## Among crystals that contain germanium, a crystal with the wanted band gap

One candidate at a time, PBEsol calculations in FLEUR give the band gap of 9 crystals that contain germanium, with the aim of reaching 2.5 eV within 0.1 eV. All structures used here had first been relaxed with PBE.

The following table lists the candidates and their mean atomic masses, which are already known.

```
candidate           mean atomic mass (u)
GeC (zinc blende)                   42.3
ZrSiGe (Fdd2)                       64.0
AlRu2Ge (P4/mmm)                    75.4
Pt2Ge (Pnma)                       154.3
BaNi2Ge2 (I4/mmm)                   80.0
Sc2GeTe2Se2 (Imm2)                  82.2
Ge3N4 (Fd-3m)                       39.1
Cs2GePbI6 (P4/mmm)                 130.7
Ge2N2O (Cmc2_1)                     37.9
```

Since earlier results for crystals that contain germanium show that those with a higher mean atomic mass mostly have a smaller band gap, the mean atomic mass of each candidate offered a guide to where its band gap would lie.

The first candidate is GeC, and its band gap comes out as 1.5 eV.

This is below the target, and Ge2N2O is chosen next for its lower mean atomic mass of 37.9 u. It yields 2.5 eV.

This crystal is the one that was looked for, and the search ends after two runs.